# Picking a crystal by its net spin moment per atom from crystals that contain cobalt

Here the search runs over crystals, not settings: 10 crystals that contain cobalt, each calculated in turn with PBE in VASP, until one has a net spin moment per atom of 0.26 μB within 0.06 μB. We start from the mean nearest-neighbour distance values of the candidates, which come from earlier calculations:

| candidate | mean nearest-neighbour distance (Å) |
|---|---|
| NaZr2CoF11 (C2/m) | 2.058 |
| Co2NiPd (P-6m2) | 2.505 |
| Fe2Co7Pd (P3m1) | 2.476 |
| Mn2Fe3CoNi4 (P4mm) | 2.477 |
| FeCo2Pd (P4mm) | 2.502 |
| CoNi2SO6 (R3) | 1.812 |
| Co6SiGeSn (P-6) | 2.322 |
| TiCo6Si3Ge3 (P3m1) | 2.392 |
| Co3Ni3Cu2 (R-3m) | 2.434 |
| VMnFe2Co2Si2 (P-4m2) | 2.423 |

Earlier results show a rule for crystals that contain cobalt: if the mean nearest-neighbour distance is larger, the net spin moment per atom is mostly larger too. The choice follows this rule. The calculation for Co2NiPd, the first candidate, gives 1.15 μB. The result is above the target, so we move to a smaller mean nearest-neighbour distance. The crystal NaZr2CoF11, at 2.058 Å, gives 0.20 μB. This crystal meets the target within the tolerance, and the search ends after two runs.